Calculations with PET-OMat-S+D3(BJ) in UPET were used to determine at which biaxial strain in the (0001) plane the density of MgZnHg6Te6SeS (R3m) came to 7.240 g/cm³, within 0.010 g/cm³. Runs were possible at -1.5, -0.75, 0, +0.75 and +1.5 % and at no intermediate or further settings.

The first value obtained, at 0 %, was 7.091 g/cm³. The result up to this point had been too low. As stretching a crystal usually lowers its density, −0.75 % lay on the side that should correct this, and it gave 7.164 g/cm³.

A straight line through the last two runs reached the target at about −1.53 %. The nearest available setting was −1.5 %, which gave 7.240 g/cm³. This met the target within the tolerance, which concluded the search.